**Adjustment of the biaxial strain in the (110) plane for a chosen mean nearest-neighbour distance of ZrN (rock salt)**

The question here is at which biaxial strain in the (110) plane the mean nearest-neighbour distance of ZrN (rock salt) reaches 2.341 Å, within 0.002 Å. I answered it with vdW-DF calculations in SIESTA 5.4.2. I could run the calculations only at the following settings: 0, +1.5, +3 and +4.5 %.

A first run at 0 % resulted in 2.323 Å. The last result was too low, and because stretching a crystal usually moves its atoms apart, the following run used +3 %. It returned 2.335 Å.

A linear estimate from the last two results puts the target near +4.5 %. I used the closest available setting, +4.5 %, which gave 2.344 Å. This search found no suitable setting. For the neighbouring settings +3 % and +4.5 %, the results lie on either side of 2.341 Å, each outside the tolerance. I take +4.5 %, at 2.344 Å, as the closest, and linear interpolation suggests about +4.0 %.